# Which of the crystals of two elements has the wanted Drude plasma energy

One of 12 crystals of two elements is to be found whose Drude plasma energy is 5.86 eV, to within 0.20 eV. PBE calculations in FLEUR MaX-R8.1 treat one candidate at a time. Structures had been relaxed with PBEsol before these calculations. Known Fermi velocities of the candidates, from earlier calculations:

```
candidate	structure	mean Fermi velocity (×10⁵ m/s)
NbV	CsCl type	4.181
GaAg	WC type	11.736
LaS	rock salt	7.127
YTl	CsCl type	3.608
ZrC	rock salt	5.640
HfN	rock salt	11.046
TaMo	CsCl type	8.093
ZnPt	WC type	7.181
CaTl	CsCl type	9.065
TiRu	CsCl type	7.320
TiH2	I4/mmm	2.524
YAu	CsCl type	6.086
```

The choice uses a trend from earlier results for crystals of two elements: where the Fermi velocity is higher, the Drude plasma energy is mostly higher. First candidate: CaTl, with 6.41 eV. Too high, so next a crystal with a lower Fermi velocity: TaMo, at 8.093 ×10⁵ m/s. It gives 8.18 eV. Here the rule of thumb fails: TaMo moved the result away from the target. Fermi velocity is not the whole story. The search goes on. To lower the result, the next crystal has a lower Fermi velocity: ZrC, 5.640 ×10⁵ m/s, giving 3.18 eV. A straight line through the last two results puts the target at a Fermi velocity of about 6.955 ×10⁵ m/s. Of those left, LaS (7.127 ×10⁵ m/s) is nearest and gives 5.84 eV. That is the crystal we were looking for, found after four runs.